The question is at which thickness of a film with (11-20) faces the surface energy of HfNbCN (R3m) reaches 2.538 J/m², within 0.004 J/m². Calculations with MACE-MPA-0 in MACE 0.3.16 provide the answer. Only the settings 4.7, 6.3, 7.9 and 9.4 Å can be examined, as the runs are restricted to these values.

A first run at 9.4 Å produces 2.510 J/m². With the first run placed at one end of the range of settings and its result too low, the remaining candidates all lay on one side, and the following run, at 6.3 Å, gave 2.549 J/m². The results at 6.3 Å and 9.4 Å bracket the target. A run at 7.9 Å, which lies between them, gives 2.540 J/m². This lies within the tolerance, and the search ended there.